Elastic constant C11 as a selection criterion for crystals with the spinel structure

The task is to find, among 11 crystals with the spinel structure, one with an elastic constant C11 of 120 GPa to within 2 GPa. Candidates are calculated one by one with PET-OMAD-S in UPET 0.3.1. The table below lists the mean nearest-neighbour distance for each candidate, taken from earlier calculations.

```
candidate,mean nearest-neighbour distance (Å)
Sc2ZnS4,2.40
Zr2CuSe4,2.44
Y2MgSe4,2.66
CaCo2Se4,2.45
Lu2ZnS4,2.43
CaY2Se4,2.80
Rb2MoO4,2.08
Y2ZnSe4,2.58
HgAl2Se4,2.57
Li2MoO4,1.87
ZnAl2Se4,2.47
```

Earlier results for crystals with the spinel structure show that those with a larger mean nearest-neighbour distance mostly have a lower elastic constant C11. This guides the choice of candidate. Sc2ZnS4 is taken first. Its elastic constant C11 is 116 GPa. With the result below the target, Rb2MoO4 follows, having a mean nearest-neighbour distance of 2.08 Å, which is smaller. Its result is 71 GPa. With Rb2MoO4, the search moves away from the target despite the rule of thumb, indicating that more than the mean nearest-neighbour distance matters. With the result below the target, Li2MoO4 follows, having a mean nearest-neighbour distance of 1.87 Å, which is smaller. Its result is 119 GPa. The result falls within the tolerance of the target, so this is the crystal being sought.